## Finding the share of Ge replaced by Hf that gives Ge3N4 (Fd-3m) its wanted volume per atom

For Ge3N4 (Fd-3m), we search for the share of Ge replaced by Hf that brings the volume per atom to 12.53 Å³, within 0.20 Å³. Each run uses r2SCAN in VASP 6.6.1. The available runs use 0, 33.3, 66.7, 83.3 and 100 %, and nothing lies in between.

The search begins at 0 %, which gives 9.93 Å³. The search starts at the end of the available range, but the value there is too low. As a result, every remaining candidate lies on one side, and 66.7 % comes next. It yields 12.19 Å³. A linear estimate from the last two runs puts the target near 77 %. We run the nearest available setting, 83.3 %, and obtain 12.66 Å³. The search ends here, since the result matches 12.53 Å³ within the tolerance.